### A target mean nearest-neighbour distance among crystals that contain antimony

The question: which of 16 crystals that contain antimony has a mean nearest-neighbour distance of 2.90 Å, within 0.03 Å? The mean nearest-neighbour distance is calculated with rev-vdW-DF2 in CP2K 2026.2, one candidate at a time. The candidates and their known mean atomic mass:

| candidate | structure | mean atomic mass (u) |
|---|---|---|
| Al2In2SbP3 | Amm2 | 62.29 |
| ScGe2SbTe5 | Cm | 105.55 |
| In4Sb3N | P-43m | 104.82 |
| GeBiSbS4 | R3m | 75.94 |
| Ge2BiSbTe5 | Cm | 123.78 |
| SbI3 | P-31m | 125.62 |
| Ga3SbAsP | Imm2 | 72.80 |
| Sb2Se3 | R-3m | 96.09 |
| Ga2SbAs | P-4m2 | 84.03 |
| InBSbN | P3m1 | 65.35 |
| AlBSb2 | Pmma | 70.33 |
| Sb2Se3 | Pnma | 96.09 |
| LiAuSb | P4_222 | 108.56 |
| Al3InSbP3 | Pmm2 | 51.31 |
| Ba2VSbN4 | P4mm | 62.92 |
| InGe2SbTe5 | Cm | 113.32 |

Among crystals that contain antimony, a higher mean atomic mass mostly goes with a larger mean nearest-neighbour distance. Earlier results show this. It guides which candidate to try next.

The first candidate is Sb2Se3 (Pnma). Its mean nearest-neighbour distance comes out as 2.73 Å. Below the target, so we move to a higher mean atomic mass. LiAuSb (108.56 u) yields 2.82 Å. Drawing a straight line through the last two results gives about 119.64 u for the mean atomic mass. Of those left, Ge2BiSbTe5 (123.78 u) is nearest: 2.89 Å. This is the crystal we wanted. No further candidates are needed.